For LiSbS2 (P2_1/m), the share of S replaced by Se is sought at which a lattice parameter b of 5.64 Å is obtained, with a tolerance of 0.01 Å. All runs were carried out with PBE in GPAW 26.7.0. Runs are possible at 0, 25, 50, 75 and 100 % only, and no other settings were considered.

The initial run is performed at 75 % and gives 5.66 Å. As the value is too high and one run gives no indication of the direction to take, the calculation is repeated at 50 %, yielding 5.63 Å. The result therefore agrees with the target of 5.64 Å within the tolerance, so no further runs were made. In total, two runs were required. The setting that would give exactly 5.64 Å is estimated by interpolation to be about 58.3 %.